**A crystal with the target maximum zone-centre phonon frequency without LO shift among crystals of space group P-4m2**

The aim of this search is a maximum zone-centre phonon frequency without LO shift of 257.9 cm⁻¹ within 2.0 cm⁻¹ among 10 crystals of space group P-4m2. The maximum zone-centre phonon frequency without LO shift of each candidate was calculated individually with EAM in LAMMPS.

The table below gives the volume per atom of every candidate, taken from earlier calculations.

| candidate | volume per atom (Å³) |
|---|---|
| Fe2Ni3Pt3 | 12.17 |
| Co3Ni3Pt2 | 11.65 |
| Mg3Au8Pd | 18.30 |
| Co2Ni3Cu3 | 11.27 |
| Co3Ni3Cu2 | 11.20 |
| FeCo3Cu3W | 12.00 |
| Cu7Ag2Pt3 | 13.00 |
| FeCo3Ni3Pd | 11.65 |
| TaW7 | 16.81 |
| FeCo3Ni3Pt | 11.34 |

I picked the next candidate using a trend seen in earlier results for crystals of space group P-4m2, where those with a larger volume per atom mostly have a lower maximum zone-centre phonon frequency without LO shift. For the first candidate, FeCo3Ni3Pt, the calculation gives 306.1 cm⁻¹. Because this is too high, I picked Cu7Ag2Pt3 next, with a larger volume per atom (13.00 Å³). The calculation yields 247.4 cm⁻¹. A linear estimate from the last two points gives a volume per atom of about 12.70 Å³, so I chose Fe2Ni3Pt3, whose volume per atom of 12.17 Å³ is the nearest among the remaining candidates. This gives 261.4 cm⁻¹. The closest value I obtained was 261.4 cm⁻¹, for Fe2Ni3Pt3. Taken together with the rule used to guide the search, the results so far place the volume per atom of the wanted crystal between 12.17 Å³ and 13.00 Å³. Because none of the remaining untried candidates lies in that window, the search ends here without a match.